Finding the biaxial strain in the (110) plane that gives Ti2N (rutile) a target maximum zone-centre phonon frequency without LO shift

Goal of this workflow: a maximum zone-centre phonon frequency without LO shift of 391.6 cm⁻¹ (within 3.0 cm⁻¹) for Ti2N (rutile), reached by adjusting the biaxial strain in the (110) plane. Each run is a GFN1-xTB calculation in tblite. Calculations are possible at -3, -2, -1 and 0 %, and at no other settings.

Running at 0 % first, we obtain 359.4 cm⁻¹. With the first run at the end of the range already too low, every remaining candidate lies on one side. The workflow picks -2 % and obtains 389.7 cm⁻¹. This is within the tolerance of the target, so the search stops here.